# Searching cadmium-doped crystals for a target substitution energy

We are looking among 13 cadmium-doped crystals for one with a substitution energy of 1.11 eV, give or take 0.20 eV. Candidates are calculated one by one with PBEsol in VASP 6.6.1.

For each candidate, the change in volume per atom from earlier calculations is listed below.

```
candidate    crystal structure                      defect  change in volume (%)
AlCuTe2                   R-3m  Cd-doped, cell of 28 atoms                   2.2
AlInP2                   P-4m2  Cd-doped, cell of 32 atoms                   1.2
In2SbP                     R3m  Cd-doped, cell of 28 atoms                  -0.7
Ga5InP6                   P3m1  Cd-doped, cell of 36 atoms                   1.0
AlCoCu            half-Heusler  Cd-doped, cell of 24 atoms                   1.7
ZnIn2Se4                   I-4  Cd-doped, cell of 35 atoms                  -0.6
CuAgHgGeTe4                I-4  Cd-doped, cell of 40 atoms                   0.0
Al2NiAgRu                 I4mm  Cd-doped, cell of 25 atoms                   1.0
Ga3InN4                   P3m1  Cd-doped, cell of 32 atoms                   2.2
Li                         hcp  Cd-doped, cell of 48 atoms                  -1.4
Sb2Te3                    C2/m  Cd-doped, cell of 30 atoms                  -0.5
ZnGa2S4                    I-4  Cd-doped, cell of 35 atoms                   1.8
AlGaO3                     R3c  Cd-doped, cell of 40 atoms                   2.1
```

The choice is guided by earlier results for cadmium-doped crystals, where a larger change in volume per atom usually came with a higher substitution energy. For the first candidate, Cd-doped AlGaO3, the substitution energy is 4.46 eV. Since the value is too high, we try Cd-doped ZnIn2Se4, which has a smaller change in volume per atom of -0.6 %. Result: 1.01 eV. The search is done, since this crystal is the match. Total: two runs.